Calculations with HSE06@PBE in GPAW were used to find the biaxial strain in the (001) plane at which BaZr2PbO6 (Pmm2) attains a minimum direct gap of 4.75 eV, within 0.02 eV. Prior to these calculations, the structures were relaxed with r2SCAN. Runs are restricted to the settings 0, +1, +2 and +3 %.

At +1 %, the first calculation yielded 4.79 eV. The result exceeds the target. Since one run cannot indicate the direction, a further run was made at 0 %, which yielded 4.91 eV. As the value moved away from the target, the next run was placed at +2 %, on the other side. It gave 4.67 eV. No setting was found to meet the target. Results for +1 % and +2 %, which are adjacent among the available settings, enclose 4.75 eV, yet both lie outside the tolerance. Linear interpolation places the target near +1.3 %. The closest result, 4.79 eV, was obtained for +1 %.